The task: find the thickness of a hydrogen-capped film with (110) faces that gives C (diamond) a minimum direct gap of 2.38 eV, within 0.01 eV. We calculate with r2SCAN in VASP. The runs exist for 3.8, 8.8, 13.8 and 18.9 Å, and for no other settings.

We start at 8.8 Å. The result is 2.52 eV. Too high. To find the direction we need a second point. At 3.8 Å the result is 3.21 eV.

The step makes things worse. We reverse and try 13.8 Å. This gives 2.41 eV. The change helps, but too little. The next run goes further, to 18.9 Å, and yields 2.38 eV. The result is within the tolerance, so no further run is needed.